### Search over the biaxial strain in the (110) plane for a desired mean nearest-neighbour distance of AgGaS2 (I-42d)

We want to find the biaxial strain in the (110) plane at which AgGaS2 (I-42d) has a mean nearest-neighbour distance of 2.3452 Å, allowing a tolerance of 0.0010 Å. The calculations use PBEsol in VASP. We were able to run the calculations at -1.6, -0.8, 0, +0.8 and +1.6 %, and at no other settings.

Starting at +1.6 %, we obtain 2.3487 Å.

With the value too high, the choice of the next setting follows from the fact that stretching a crystal usually moves its atoms apart. Accordingly, 0 % is tried next, and it yields 2.3405 Å.

From a straight line through the latest two values, the target falls at roughly +0.92 %. Running the nearest setting, +0.8 %, gives 2.3445 Å.

This is within the tolerance of the target, so the search ends here.